**Choice of biaxial strain in the (001) plane for a target mean nearest-neighbour distance in Ba2TiSnO6 (P4/mmm)**

I ask at which biaxial strain in the (001) plane the mean nearest-neighbour distance of Ba2TiSnO6 (P4/mmm) reaches 2.1875 Å, within 0.0010 Å, and answer it with PBE calculations in VASP. Calculations can be done at -1.5, -0.75, 0, +0.75 and +1.5 % and at no other settings.

At 0 % the result is 2.1966 Å. I next try −1.5 %, because the current value is too high and stretching a crystal usually moves its atoms apart. The run gives 2.1789 Å. From the last two runs, a straight line points to about −0.77 %. At −0.75 %, the nearest available setting, the result is 2.1881 Å. This result lies close enough to 2.1875 Å, and the search ends after three runs.